Search over pressure for a given linear thermal expansion coefficient at 300 K of Ta (bcc)

This section determines, by PET-OMAD-S calculations in UPET 0.3.1, the pressure that brings the linear thermal expansion coefficient at 300 K of Ta (bcc) to 6.95 ×10⁻⁶/K with a tolerance of 0.03 ×10⁻⁶/K. It should be borne in mind that the workflow permits runs at 0, 4, 8, 12 and 16 GPa alone.

The search begins at 0 GPa, where the value is 7.74 ×10⁻⁶/K. The first run was made at one end of the range of settings, and its value came out too high. Only settings on one side of it therefore remain, so 8 GPa was run next, giving 7.14 ×10⁻⁶/K. Fitting a straight line to the last two results puts the target at roughly 10.5 GPa. The closest setting that can be used is 12 GPa, and it gives 7.00 ×10⁻⁶/K. The step helped but fell short, and so 16 GPa, beyond it, is tried next. It gives 6.93 ×10⁻⁶/K. This falls within tolerance, so the search is complete after four runs. Interpolation between the results puts the setting for exactly 6.95 ×10⁻⁶/K at approximately 14.86 GPa.